At which biaxial strain in the (0001) plane does the minimum direct gap of LuYN2 (P-3m1) come to 0.871 eV, within 0.006 eV? Calculations with r2SCAN in VASP answer this. At present, the runs are limited to -1.2, 0, +1.2 and +2.4 %.

Starting at 0 % gives a value of 0.973 eV. The value is above the target. With only one run, the direction is not yet known, so -1.2 % is tried next and gives 0.875 eV. This is within the tolerance, so the search ends here.